The task was to find a crystal with a volume per atom of 21.50 Å³, within 0.60 Å³, among 10 crystals that contain aluminium. Calculations used r2SCAN in the unnamed plane-wave code, one crystal after another.

The mean atomic mass was already known for every candidate. It is listed below.

| candidate | structure | mean atomic mass (u) |
|---|---|---|
| NaZn2AlTe4 | I-42m | 86.4 |
| Al2GaInCu4O8 | C2/m | 38.8 |
| Al2BiP | R3m | 73.5 |
| Al3NiRu2 | Cmmm | 57.0 |
| Al3NiCu2 | P4/mmm | 44.5 |
| AlInCu2O4 | C2/m | 41.6 |
| TiNbAlC | P6_3mc | 44.9 |
| Al5Cu | P-3m1 | 33.1 |
| AlGa3InP5 | R3m | 50.6 |
| Al6PN5 | P3m1 | 21.9 |

The choice followed earlier results for crystals that contain aluminium. In these, the volume per atom was mostly larger where the mean atomic mass was higher.

We started with Al2BiP. It gave 25.86 Å³. Above the target. A crystal with a lower mean atomic mass was needed. We took AlGa3InP5 (50.6 u), which gave 21.37 Å³. This was the crystal we were looking for. The search stopped.